Searching crystals of four elements for a target formation energy

This search goes through 8 crystals of four elements to find one with a formation energy of -0.88 eV/atom within 0.10 eV/atom. Candidates are calculated one by one using LDA in VASP 6.6.1.

We start from the mean nearest-neighbour distance of each candidate, which earlier calculations provide. The table shows the values.

```
candidate    structure  mean nearest-neighbour distance (Å)
ZrTiSn2O6         P4mm                               2.0166
NbInPb2O6         Amm2                               2.0222
WMoSi3Ge          P4mm                               2.5887
Ti3Co3Si2Ge      P-62m                               2.3757
Sr2ZrNbO6       P4/mmm                               2.1906
TaNbV2O8          C2/m                               1.9550
Li2NbOsSe6          R3                               2.4625
FeCoRhSi         F-43m                               2.4586
```

Within crystals of four elements, earlier results link the two properties. Crystals with a larger mean nearest-neighbour distance mostly have a higher formation energy, and we pick the next candidate with this in mind.

For WMoSi3Ge, the first crystal we try, the result is -0.41 eV/atom. To bring the result down, we choose Li2NbOsSe6, whose mean nearest-neighbour distance of 2.4625 Å is smaller. Its result is -0.52 eV/atom. A straight line through the last two results puts the target at a mean nearest-neighbour distance of about 2.0495 Å. Among the remaining candidates, NbInPb2O6 comes nearest (2.0222 Å), and it gives -2.12 eV/atom. From a straight line through the last two results, the target should sit at a mean nearest-neighbour distance of about 2.3634 Å. Ti3Co3Si2Ge, with 2.3757 Å, is the nearest remaining candidate and gives -0.82 eV/atom. That matches the target within the tolerance, and the search ends with this crystal.